We want the band gap of SiC (zinc blende) at 1.242 eV, within 0.010 eV. Calculations with PBE in GPAW tell us which shear strain between [001] and [110] achieves this. Here the calculation accepts only a few settings, namely 0, +1.2, +2.4 and +3.6 %.

Our first setting is 0 %. It gives 1.368 eV. Our first choice is the setting at one end of the range, and the result is too high. Only one side is left to search. We continue with +2.4 %, which gives 1.240 eV. This result meets the target within the tolerance, and the search ends.